# Search over biaxial strain in the (001) plane for the volume per atom of CdSe (zinc blende)

Sought: the biaxial strain in the (001) plane that gives CdSe (zinc blende) a volume per atom of 28.22 Å³ ± 0.04 Å³. Method: Stillinger-Weber. Program: LAMMPS 22 Jul 2025. Calculations are available only at 0, +0.8, +1.6 and +2.4 %.

The search begins at 0 % with a result of 27.68 Å³. The result is too low. The next setting, +1.6 %, was taken on the side indicated by the fact that stretching a crystal usually gives it more volume. It gave 28.19 Å³. The deviation from the target 28.22 Å³ is within the tolerance, so the search stops here.